The question here is at which biaxial strain in the (0001) plane the density of Se (P3_121) reaches 5.420 g/cm³, within 0.020 g/cm³. I answered it with PBE+D3(BJ) calculations in VASP. Runs are possible only at the following settings: -3, -1.5, 0, +1.5 and +3 %.

The first run, at -3 %, gives 5.608 g/cm³. So far the result is too high. Since stretching a crystal usually lowers its density, the next setting should be 0 %. The run with 0 % gives 5.367 g/cm³. The target is bracketed by the runs at -3 % and 0 %. A run in between, at -1.5 %, gives 5.487 g/cm³. Between -1.5 % and 0 % there is no further setting. The target of 5.420 g/cm³ lies between their two results. Still, both are outside the tolerance. Of the two, 0 % comes closest with 5.367 g/cm³. A linear estimate gives about -0.7 % for the target.